This search looked among 14 crystals of space group Imm2 that contain phosphorus for one with a longitudinal speed of sound of 5.2 km/s, within 0.1 km/s. Candidates were calculated one after another using PET-OMAD-S in UPET 0.3.1. The table below gives the known mean atomic mass of each candidate.

| candidate | mean atomic mass (u) |
|---|---|
| Al2GaP2N | 33 |
| In3As2P | 88 |
| AlIn2P3 | 58 |
| In3AsP2 | 80 |
| In3Sb2P | 103 |
| In3SbAsP | 95 |
| Ga3SbAsP | 73 |
| Ga3As2P | 65 |
| Al3SbAsP | 51 |
| B3SbAsP | 43 |
| Al3As2P | 44 |
| Al2InP3 | 44 |
| Ga2In3As4P | 81 |
| TiWAsP | 84 |

Among crystals of space group Imm2 that contain phosphorus, a higher mean atomic mass mostly went with a lower longitudinal speed of sound in earlier results, and the search made use of this.

The first candidate was Ga2In3As4P, with a longitudinal speed of sound of 4.3 km/s. To raise the value, a lower mean atomic mass was needed. Ga3As2P, with a mean atomic mass of 65 u, came next and gave 4.9 km/s. A straight line through the last two results put the target at a mean atomic mass of about 57 u. Of the crystals left, AlIn2P3 came nearest (58 u), and it gave 5.3 km/s. The search ended here, since this crystal was the one being looked for.